Which of the films that contain tellurium has the wanted electron affinity

Among 10 films that contain tellurium, we look for one with an electron affinity of 3.360 eV, to within 0.030 eV. Each candidate is calculated in turn with PBE, using SIESTA 5.4.2. For each candidate the band gap is known from earlier calculations, and the values are as follows.

| candidate | crystal structure | film | band gap (eV) |
|---|---|---|---|
| InCuTe2(010) | C2/m | 4.1 Å | 1.68 |
| Pb2TeS(110) | P4/mmm | 6.3 Å | 1.00 |
| BiSb3Te4Se2(010) | Cm | 8.4 Å | 1.02 |
| Ge2TeS(010) | Cm | 4.0 Å | 1.04 |
| CdGe2Te3(11-20) | – | 13 Å, Cd at the surface | 0.52 |
| Be3CdTe2S2(11-20) | R3m | 5.9 Å | 1.44 |
| Ge4SnTe4S(11-20) | R3m | 6.3 Å | 0.73 |
| MgZnTe2(11-20) | P3m1 | 8.9 Å | 2.46 |
| Bi2Sb2Te3Se3(010) | Cm | 4.2 Å | 1.52 |
| MgCd4Te5(100) | Imm2 | 9.3 Å | 1.73 |

Earlier results for films that contain tellurium show that those with a larger band gap mostly have a smaller electron affinity, and this guides the choice.

1. For Ge4SnTe4S(11-20), the first candidate, the electron affinity is 4.133 eV.
2. Too high. The next candidate, MgCd4Te5(100), has a larger band gap of 1.73 eV and gives 3.695 eV.
3. The result exceeds the target. Next comes MgZnTe2(11-20), with a larger band gap of 2.46 eV, and it gives 3.088 eV.

After three runs, the search ends without a match. Going by the results so far and the rule we used to guide the search, the crystal we want should have a band gap between 1.73 eV and 2.46 eV. None of the untried candidates lies in that interval. The closest result was that of MgZnTe2(11-20), at 3.088 eV.